I wanted to find which of 13 films that contain thorium has a band gap of 4.18 eV, within 0.20 eV, calculating the band gap for one candidate at a time with r2SCAN in the unnamed code. Earlier calculations provide the mean nearest-neighbour distance for all candidates. I list them here.

```json
[
  {"candidate": "ThRu2Ge2(100)", "crystal structure": "I4/mmm", "film": "8.5 Å", "mean nearest-neighbour distance (Å)": 2.549},
  {"candidate": "ThGe2(001)", "crystal structure": "–", "film": "10 Å, Th at the surface", "mean nearest-neighbour distance (Å)": 2.740},
  {"candidate": "Th5Si5Se4O16(110)", "crystal structure": "–", "film": "13 Å, Se at the surface", "mean nearest-neighbour distance (Å)": 1.846},
  {"candidate": "Th3LaZn2(110)", "crystal structure": "Fmm2", "film": "7.3 Å", "mean nearest-neighbour distance (Å)": 2.990},
  {"candidate": "ThSO(100)", "crystal structure": "P4/nmm", "film": "5.9 Å", "mean nearest-neighbour distance (Å)": 2.474},
  {"candidate": "Th5Si5S4O16(110)", "crystal structure": "–", "film": "13 Å, S at the surface", "mean nearest-neighbour distance (Å)": 1.826},
  {"candidate": "ThGeO4(001)", "crystal structure": "I4_1/a", "film": "14.3 Å", "mean nearest-neighbour distance (Å)": 1.865},
  {"candidate": "ThSiO4(110)", "crystal structure": "I4_1/amd", "film": "7.6 Å", "mean nearest-neighbour distance (Å)": 1.754},
  {"candidate": "ThPb(11-20)", "crystal structure": "R-3m", "film": "3.5 Å", "mean nearest-neighbour distance (Å)": 3.264},
  {"candidate": "ThHfSi2O8(100)", "crystal structure": "I-4m2", "film": "3.4 Å", "mean nearest-neighbour distance (Å)": 1.714},
  {"candidate": "ThOs2Si2(100)", "crystal structure": "I4/mmm", "film": "8.4 Å", "mean nearest-neighbour distance (Å)": 2.506},
  {"candidate": "ThAgPO(100)", "crystal structure": "P4/nmm", "film": "7.9 Å", "mean nearest-neighbour distance (Å)": 2.412},
  {"candidate": "ThWB4(010)", "crystal structure": "Cmmm", "film": "9.6 Å", "mean nearest-neighbour distance (Å)": 2.043}
]
```

Among films that contain thorium, earlier results indicate that a larger mean nearest-neighbour distance usually comes with a smaller band gap. This tells me which candidate to try.

I started with ThSO(100) and obtained 2.90 eV. To bring the value up, I picked ThWB4(010), with a smaller mean nearest-neighbour distance (2.043 Å), and got 0.00 eV. The result for ThWB4(010) moved away from the target, against the rule of thumb, so mean nearest-neighbour distance alone does not settle the matter. I continued the search. Since the value falls short of the target, I took ThHfSi2O8(100), whose mean nearest-neighbour distance is smaller at 1.714 Å. The result was 4.26 eV. This crystal is the one I was looking for.